9 crystals of space group Fm-3m. Looking for a Debye temperature of 418 K (within 8 K). One calculation per candidate, PET-OMat-S in UPET 0.3.1. Known from earlier runs: the volume per atom of each candidate. See the table.

| candidate | volume per atom (Å³) |
|---|---|
| SrCaRu2O6 | 12.257 |
| Nd2AlFeO6 | 10.922 |
| Cu7Pd | 12.337 |
| CaMnF6 | 17.267 |
| NbW7C8 | 10.604 |
| Rh7W | 14.226 |
| GaCu7 | 12.180 |
| Rb2TaCl6 | 30.441 |
| Ir7W | 14.647 |

We pick using a trend seen before in crystals of space group Fm-3m. Those with a larger volume per atom mostly have a lower Debye temperature. The trend is not assumed beyond crystals of space group Fm-3m.

Started with Nd2AlFeO6. Got 600 K. Over target, so larger volume per atom next. Candidate CaMnF6, volume per atom 17.267 Å³. Result: 417 K. That matches the target of 418 K. This is the crystal we looked for.